Which biaxial strain in the (001) plane gives NbWSi2Ge2 (Cm) a volume per atom of 14.45 Å³ within 0.04 Å³? Runs with PBEsol in GPAW answer this. Of all settings, only -2, -1, 0, +1 and +2 % can be used for runs.

First run at 0 % gives 14.66 Å³. Current value: too high. Because stretching a crystal usually gives it more volume, the search moves to -1 % and obtains 14.47 Å³. The search is complete after two runs, as this result lies within tolerance.